Targeting a prescribed volume per atom of Ga2In2Se3S (P3m1) via the strain along [1-100] under uniaxial stress

Calculations with PET-MAD-S 1.6+D3(BJ) (UPET 0.3.1) are used to find the strain along [1-100] under uniaxial stress that brings the volume per atom of Ga2In2Se3S (P3m1) to 26.00 Å³, within 0.01 Å³. Calculations are available only at the following settings: 0, +0.5, +1 and +1.5 %.

The first setting, +1 %, yields 26.08 Å³.

The result so far is too high. Given that stretching a crystal usually gives it more volume, 0 % is chosen next and yields 25.95 Å³.

From a straight line through the last two runs, the target lies at about +0.38 %. The run at +0.5 %, the closest available setting, gives 26.01 Å³.

With this result inside the tolerance, the search concludes after three runs.